Screening of crystals that contain magnesium for a target longitudinal speed of sound

It is to be found which of 12 crystals that contain magnesium reaches a longitudinal speed of sound of 3.549 km/s to within 0.200 km/s. For this, SevenNet-0 calculations in SevenNet 0.13.0 are run on one candidate at a time. The following table gives the mean atomic mass, already known, for each candidate.

| candidate | structure | mean atomic mass (u) |
|---|---|---|
| MgZnGeSnO6 | R3 | 37.70 |
| Mg3Zn2CdO6 | Pm | 34.34 |
| Mg2Zn3O5 | Imm2 | 32.47 |
| MgZnGe2O6 | Cm | 33.09 |
| MgZnAl4O8 | F-43m | 23.26 |
| Mg2TiSiO6 | R-3 | 22.06 |
| MgZn4O5 | R3m | 36.58 |
| MgZn2 | cubic Laves | 51.69 |
| MgZn5O6 | R3 | 37.27 |
| NaMgPt4 | P-6 | 137.94 |
| MgHfO3 | Cmce | 50.16 |
| Mg2Ni3B | R-3m | 39.25 |

In choosing candidates, use is made of earlier results for crystals that contain magnesium, in which a lower longitudinal speed of sound was mostly found where the mean atomic mass was higher. A first calculation was made for MgZnGe2O6, giving 5.703 km/s. That is too high, so the next candidate should have a higher mean atomic mass: MgHfO3, with a mean atomic mass of 50.16 u. It gives 5.497 km/s. The last result lies above the target, which points to a crystal with a higher mean atomic mass. MgZn2, at 51.69 u, produces 3.698 km/s. This is the crystal that was looked for, and no further candidates are examined. In total, three runs were required.